The aim is to identify which of 13 crystals of space group R3m that contain phosphorus has a Young's modulus of 94.62 GPa within 2.00 GPa. Candidates are calculated one after another with PBEsol in VASP 6.6.1. The mean nearest-neighbour distance of each candidate, known from earlier calculations, is listed below.

\begin{tabular}{lr}
\hline
candidate & mean nearest-neighbour distance (Å) \\
\hline
Al2Ga2InP5 & 2.37 \\
Ga5As4P & 2.42 \\
In4Sb2AsP & 2.67 \\
Al4SbAs2P & 2.45 \\
In4SbP3 & 2.57 \\
Ga4AsP3 & 2.36 \\
In4SbAs2P & 2.63 \\
Al2GaIn2P5 & 2.39 \\
Al4AsP3 & 2.38 \\
In5As3P2 & 2.59 \\
Ga5As2P3 & 2.38 \\
In4AsP3 & 2.56 \\
Al2In3P5 & 2.44 \\
\hline
\end{tabular}

Among crystals of space group R3m that contain phosphorus, earlier results show that the Young's modulus is mostly lower where the mean nearest-neighbour distance is larger. The candidates are chosen with this in mind. A first calculation is made for In4AsP3, yielding 79.70 GPa. The last result falls short of the target. A candidate with a smaller mean nearest-neighbour distance is therefore calculated: Al4SbAs2P (2.45 Å), which yields 94.24 GPa. With this result inside the tolerance, the crystal is identified as the one sought, after two runs.